The aim here is to find the biaxial strain in the (010) plane at which TiTaAl3Co (Amm2) has a density of 6.836 g/cm³, to within 0.010 g/cm³, using vdW-DF-cx in SIESTA 5.4.2. The choice is restricted to the settings 0, +0.75, +1.5 and +2.25 %, since runs are possible at these values only.

The first run, at 0 %, gives 6.907 g/cm³. It is well established that stretching a crystal usually lowers its density. With the current value too high, the sensible next choice is +0.75 %, and it yields 6.857 g/cm³. The last step went the right way but not far enough, so we continue to +1.5 %. It gives 6.809 g/cm³. Between +0.75 % and +1.5 %, which sit next to each other among the available settings, the result crosses the target of 6.836 g/cm³. Neither one falls within the tolerance, though, so the search stops without a match. +0.75 % comes closest with 6.857 g/cm³, and a straight line between the two would hit the target near +1.08 %.